### Finding a target band gap among crystals that contain gallium

Using HSE06 in VASP, I compute the band gap of one candidate after another among 9 crystals that contain gallium until one is at 3.857 eV to within 0.100 eV. The structures are not relaxed at this level. I took them from an r2SCAN relaxation done beforehand. Candidates with their mean atomic mass, known in advance:

```
candidate,mean atomic mass (u)
Ga4Sb2AsP (P-42m),79
Ga2Te3 (Imm2),104
AlGa2N3 (Cc),35
GaInAu2S4 (I-42m),88
Ga4In2Sb3As3 (P3m1),92
AlGa4Sb5 (Cm),91
Al2GaN3 (Cmc2_1),28
Ga8SbP7 (F-43m),56
GaInTe2 (I4/mcm),110
```

I go by a trend among crystals that contain gallium: a higher mean atomic mass usually comes with a smaller band gap.

I started with Ga4In2Sb3As3 and got 0.162 eV. That falls short, so I went to a lower mean atomic mass with Al2GaN3 (28 u): 4.751 eV. A straight line through the last two results puts the target at a mean atomic mass of about 40 u. Among those left, AlGa2N3 comes nearest (35 u), and it gives 3.828 eV. Close enough to 3.857 eV. This is the one.